## A search over crystals of space group P4/nmm for a given elastic constant C44

Which of these 9 crystals of space group P4/nmm has an elastic constant C44 of 42.57 GPa, within 3.00 GPa? To find out, I calculate the elastic constant C44 for one candidate at a time with PBE in GPAW.

We already have the formation energy of each candidate from earlier calculations. I have listed them here:

```
candidate  formation energy (eV/atom)
NaLiTe                         -1.000
NaAgTe                         -0.548
WO3                            -2.157
ZrSiTe                         -0.822
WSiAs                          -0.066
LiBeP                          -0.602
MoSiAs                         -0.261
CsLiBrCl                       -1.843
WMoSi4                         -0.411
```

The choice was guided by earlier results for crystals of space group P4/nmm, where those with a higher formation energy mostly had a higher elastic constant C44.

I started with MoSiAs, which gave 87.28 GPa. The result lies above the target. The next candidate was ZrSiTe, with a lower formation energy of -0.822 eV/atom, and it gave 26.61 GPa. A linear estimate from the last two results points to a formation energy of about -0.674 eV/atom. I took LiBeP, the nearest of those left with -0.602 eV/atom, and got 41.60 GPa. Since that is close enough to 42.57 GPa, this crystal is the one the search was meant to find, and the search ends after three runs.